For Si (diamond), the aim was to find the thickness of a hydrogen-capped film with (111) faces at which the minimum direct gap reaches 1.75 eV, to within 0.01 eV. The calculations were made with PBEsol in VASP. The calculations can only be carried out at 9.4, 12.6, 15.7 and 18.8 Å, so the answer is limited to these settings.

The first run, at 15.7 Å, gave 1.61 eV. The result is too low, but a single run cannot indicate the direction. A second run at 18.8 Å gave 1.57 eV. Since the last step led away from the target, I went to the other side, to 12.6 Å, obtaining 1.66 eV. The last step went the right way but not far enough, so I went further, to 9.4 Å. It gave 1.75 eV. As this is within the tolerance, no further runs were needed. The search took four runs in total.